### Which biaxial strain in the (001) plane gives BaHf2PbO6 (P4/mmm) the wanted density

This exercise finds the biaxial strain in the (001) plane giving BaHf2PbO6 (P4/mmm) a density of 10.027 g/cm³, within 0.020 g/cm³. All runs are LDA calculations in Quantum ESPRESSO. Only the settings -3, -2, -1 and 0 % are available for runs.

The first run, at 0 %, gives 9.724 g/cm³. So far the result is too low. We know that stretching a crystal usually lowers its density. This points to -1 % as the next setting, which gives 9.871 g/cm³. The last two runs define a line that meets the target near -2.1 %. Running at -2 %, the nearest setting, gives 10.019 g/cm³. This meets the target of 10.027 g/cm³ within the tolerance, and the search stops.